## Tuning the density of In6As5N (P31m) by biaxial strain in the (0001) plane

Target: density of 5.605 g/cm³ for In6As5N (P31m), within 0.020 g/cm³. Setting to vary: biaxial strain in the (0001) plane. Calculations with PET-OMat-S+D3(BJ) in UPET 0.3.1. We can compute at -2.4, -1.2, 0, +1.2 and +2.4 % and at no other settings.

Initial setting +1.2 %. Got 5.658 g/cm³.

The result is too high. From physics, stretching a crystal usually lowers its density. So the search goes to +2.4 %. It gives 5.567 g/cm³. +1.2 % and +2.4 % are neighbours, and the target of 5.605 g/cm³ falls between their results. Neither is close enough. The search ends without a match. Best is +2.4 %, at 5.567 g/cm³. Linear interpolation gives about +1.9 % for the target.